# Finding the biaxial strain in the (010) plane that gives MgWO4 (P2/c) a set minimum direct gap

The minimum direct gap of MgWO4 (P2/c) depends on the biaxial strain in the (010) plane. We look for the setting that gives 3.369 eV, within 0.008 eV. Each run uses PBEsol in VASP 6.6.1. We can run the calculation only at -3, -2, -1 and 0 %.

The first run, at 0 %, gives 3.414 eV. The first run used a setting at one end of the range and gave a value that is too high. Only settings on one side remain. The next run therefore uses -2 %, which gives 3.314 eV. We draw a straight line through the last two results. It hits the target near -0.9 %. We run at -1 %, the closest setting, and get 3.367 eV. The result is within the tolerance, so no further run is needed.

Here are all the runs in order.

| strain (%) | minimum direct gap (eV) |
|---|---|
| 0 | 3.414 |
| -2 | 3.314 |
| -1 | 3.367 |